Adjustment of biaxial strain in the (110) plane to reach a target mean nearest-neighbour distance in InP (zinc blende)

The search concerns InP (zinc blende) and asks which biaxial strain in the (110) plane brings its mean nearest-neighbour distance to 2.5687 Å, within 0.0020 Å. The answer is obtained from vdW-DF-cx calculations in SIESTA 5.4.2. Calculations are available only at -1.2, 0, +1.2 and +2.4 %.

At +1.2 %, the starting point, the calculation gives 2.5773 Å. The value obtained so far is too high. Since stretching a crystal usually moves its atoms apart, the next setting is -1.2 %, which gives 2.5512 Å. A straight line through the two most recent results suggests the target near +0.4 %. The closest available setting is at 0 %, and there the value is 2.5693 Å. This satisfies the tolerance. The search therefore ends, having required three runs in total.